For YCBr (single layer), we look for the share of Br replaced by I that brings the lattice parameter a to 3.899 Å, within 0.006 Å. Each run uses PBE in GPAW 26.7.0. Here the calculations cover 0, 25, 50, 75 and 100 % and no other settings.

We start at 25 % and get 3.815 Å.
We need a higher value but can't tell the direction from one run, so we check 0 %. It gives 3.786 Å.
A straight line through our last two results says about 97 %. We pick 100 %, the setting nearest to it, and get 3.898 Å.
This one lands close enough to 3.899 Å, inside the tolerance, and the search ends.